This search covers 13 crystals of space group P1 and looks for a band gap of 1.38 eV within 0.20 eV, using r2SCAN as implemented in the unnamed code for one candidate after another. Before starting, it helps to have the mean nearest-neighbour distance of each candidate at hand. These values come from earlier calculations:

| candidate | mean nearest-neighbour distance (Å) |
|---|---|
| MgZnCd6Hg2Se10 | 2.5911 |
| Zn4Cd8Te4Se3S5 | 2.5183 |
| Si3GeO8 | 1.6246 |
| AlGa3InBP6 | 2.2217 |
| Al2GaInSbN3 | 2.0077 |
| TaV3O10 | 1.7358 |
| AlGa4InAs3P3 | 2.4072 |
| Si3CO8 | 1.5140 |
| Y5In3O12 | 2.1814 |
| Cd2SiGeAs3P | 2.3888 |
| TaNbTe5Se3 | 2.7636 |
| Zn3Be3Te4Se2 | 2.3868 |
| GaIn5As2P4 | 2.4949 |

Among crystals of space group P1, a larger mean nearest-neighbour distance mostly goes with a smaller band gap, according to earlier results. This tells us where to look first.

For Y5In3O12, the first candidate, the band gap is 3.75 eV.

The result is above the target. We move to a larger mean nearest-neighbour distance and pick MgZnCd6Hg2Se10 (2.5911 Å), which gives 0.84 eV.

Drawing a straight line through the last two points, we expect the target near a mean nearest-neighbour distance of 2.5151 Å. So we take Zn4Cd8Te4Se3S5 (2.5183 Å) and get 1.16 eV.

The result is below the target. We move to a smaller mean nearest-neighbour distance and pick GaIn5As2P4 (2.4949 Å), which gives 0.78 eV.

With GaIn5As2P4 we went further from the target instead of closer. The mean nearest-neighbour distance clearly does not decide everything, but we continue. Since we fell short, we look for a smaller mean nearest-neighbour distance. Cd2SiGeAs3P, at 2.3888 Å, gives 0.87 eV.

To bring the value up we choose a smaller mean nearest-neighbour distance: AlGa3InBP6 has 2.2217 Å and gives 1.49 eV.

This is close enough to the target of 1.38 eV, and the search ends with this crystal after six runs.